Among 11 films that contain aluminium, one is sought whose ionisation energy lies within 0.06 eV of 5.16 eV. The ionisation energy is obtained candidate by candidate from PBEsol calculations in Quantum ESPRESSO. Earlier calculations give the band gap of every candidate, as set out in the following table.

```
candidate           crystal structure    film  band gap (eV)
AlGaIn2N4(11-20)                  R3m   8.3 Å           0.62
YAlO3(100)                       Pnma  10.7 Å           3.59
Al5Sb4As(11-20)                   R3m   4.3 Å           1.45
Al2B3As5(11-20)                   R3m   3.6 Å           1.48
AlInSbAs(11-20)                   R3m   6.5 Å           0.20
AlP(110)                  zinc blende  11.6 Å           1.14
Al2GaIn3As3P3(010)                 Cm  18.4 Å           1.00
AlHO2(010)                       Pnma   7.1 Å           3.92
Al2PN(11-20)                      R3m   3.4 Å           2.64
Al2O3(100)                       C2/m  22.9 Å           4.32
Sc2AlGaN4(11-20)                 P3m1   6.6 Å           2.24
```

In earlier results for films that contain aluminium, those with a larger band gap have mostly shown a higher ionisation energy. The search makes use of this.

For AlP(110), the first candidate, the ionisation energy comes out at 5.73 eV. The result exceeds the target. The next candidate is therefore AlInSbAs(11-20), whose band gap is smaller at 0.20 eV, and it yields 4.96 eV. A straight line through the last two results puts the target at a band gap of about 0.44 eV. Of the candidates left, AlGaIn2N4(11-20) comes nearest (0.62 eV), and it gives 5.20 eV. That result is within the tolerance, and this crystal is therefore the one sought.